Screening crystals that contain magnesium for a target band gap

Among 12 crystals that contain magnesium, we look for a band gap of 4.999 eV. Anything within 0.200 eV will do. The band gap comes from HSE03 calculations in VASP 6.6.1, done for one candidate after another. Before these calculations, each structure was relaxed with PBEsol.

Each candidate's mean atomic mass is known in advance. The table gives it:

| candidate | structure | mean atomic mass (u) |
|---|---|---|
| Mg3HgTe4 | P-43m | 98 |
| CaMg2Sb2 | P-3m1 | 66 |
| Mg4CdS5 | I-4m2 | 37 |
| MgZnCd4O6 | Cm | 53 |
| Mg2ZnO3 | P-3m1 | 27 |
| Sr2CaMgF8 | I4/mmm | 33 |
| MgHfB2O6 | R-3 | 32 |
| Mg2BrCl3 | P-6m2 | 39 |
| MgO | zinc blende | 20 |
| Mg3SeO2 | P-3m1 | 31 |
| MgAl4CoO8 | F-43m | 23 |
| Mg4Se3S | P3m1 | 46 |

For crystals that contain magnesium, past results show a trend. When the mean atomic mass is higher, the band gap is mostly smaller. We let this guide the search.

Candidate one is MgZnCd4O6, with a result of 1.553 eV. Since the value is too low, a crystal with a lower mean atomic mass is chosen next. This is MgO, with 20 u, and it gives 4.956 eV. We have found the crystal we were looking for. The search is over.